**A wanted mean nearest-neighbour distance among crystals of two elements**

Which of 12 crystals of two elements has a mean nearest-neighbour distance of 2.779 Å, within 0.020 Å? This is found by calculations with SCAN in VASP 6.6.1, one candidate at a time.

Known values of mean atomic mass are given for all candidates in the following table.

| candidate | mean atomic mass (u) |
|---|---|
| Si9Ge (Cm) | 33 |
| TaC (WC type) | 96 |
| AlAu (Fd-3m) | 112 |
| Co3Pd (P-6m2) | 71 |
| MgSe (NiAs type) | 52 |
| RuGe (P2_13) | 87 |
| Zr3Au (Pm-3n) | 118 |
| LiI (wurtzite) | 67 |
| HgPt3 (Cu3Au type) | 196 |
| MnIr (P4/mmm) | 124 |
| SrTe (rock salt) | 108 |
| CdF2 (fluorite) | 50 |

Among crystals of two elements, a higher mean atomic mass has mostly been found together with a larger mean nearest-neighbour distance. The choice of candidates is guided by this. A first calculation is made for Co3Pd. It gives 2.459 Å. This is too low. So a crystal with a higher mean atomic mass is taken next: AlAu, with 112 u. It gives 2.769 Å. This is the crystal that was looked for, and the search ends.